At which biaxial strain in the (10-10) plane does the density of GaBSbP (P3m1) reach 5.348 g/cm³, within 0.010 g/cm³? This is answered here by calculations with LDA in CP2K 2026.2. The runs were limited to -1.6, -0.8, 0, +0.8 and +1.6 %, and any answer has to be chosen from among these settings.

We begin at +0.8 %, where the calculation gives 5.145 g/cm³. Because stretching a crystal usually lowers its density, a result that is too low tells us which side to search on. The next run uses 0 % and gives 5.212 g/cm³. A straight line through the last two runs reaches the target at about −1.62 %. The nearest available setting is −1.6 %, which gives 5.348 g/cm³. Since this lies within the tolerance, the search is finished.